Strain along [001] under uniaxial stress as a handle on the volume per atom of Zn3Ni3Au2 (P-4m2)

The goal is to find the strain along [001] under uniaxial stress at which the volume per atom for Zn3Ni3Au2 (P-4m2) comes to 13.015 Å³, within 0.004 Å³. I ran PBEsol calculations in VASP at several settings. The calculations can only be done at -1.5, -0.75, 0, +0.75 and +1.5 %. Any answer has to come from that set.

The first run, at 0 %, gives 13.031 Å³. As the value is too high and stretching a crystal usually gives it more volume, the search shifts to -1.5 %. That run gave 12.994 Å³. The linear estimate from the last two runs is about -0.65 %. I used the nearest available setting, -0.75 %, and got 13.013 Å³. Good enough, as it's inside the tolerance, and the search ends there.